We ask at which biaxial strain in the (0001) plane the band gap of Li6TeO6 (R-3) reaches 2.986 eV, within 0.010 eV, and answer this with PBE calculations in ABINIT. It should be kept in mind that the calculations were restricted to 0, +1.2, +2.4 and +3.6 %.

The search opens with a run at 0 %, which gives 3.066 eV. With the extreme setting already giving too high a value, the search can only proceed in one direction. The next run therefore uses +1.2 %, and the value it gives is 3.012 eV. The last step went in the right direction but not far enough, so the next run goes further, to +2.4 %. It gives 2.954 eV. The settings +1.2 % and +2.4 % are neighbours in the available range, and the target of 2.986 eV lies between their results, yet neither result falls within the tolerance. The closest is +1.2 %, with 3.012 eV. A straight line between the two results would reach the target at about +1.7 %.